Finding the pressure at which InTlSe2 (I4/mcm) reaches a wanted linear thermal expansion coefficient at 300 K

This search targets a linear thermal expansion coefficient at 300 K of 12.71 ×10⁻⁶/K (within 0.20 ×10⁻⁶/K) for InTlSe2 (I4/mcm), varying the pressure. All runs use PET-OMAD-S in UPET 0.3.1. Runs can be performed at 1.5, 3, 4.5 and 6 GPa, but not at any intermediate setting.

Starting at 1.5 GPa, we obtain 17.50 ×10⁻⁶/K. Starting from an extreme setting, the first result came out too high. This leaves the settings on one side only, and the next run, with 4.5 GPa, yields 14.62 ×10⁻⁶/K.

Drawing a straight line through the latest two points puts the target near 6.5 GPa. At 6 GPa, the closest setting, the result is 12.63 ×10⁻⁶/K. This is within the tolerance, so the search ends here after three runs.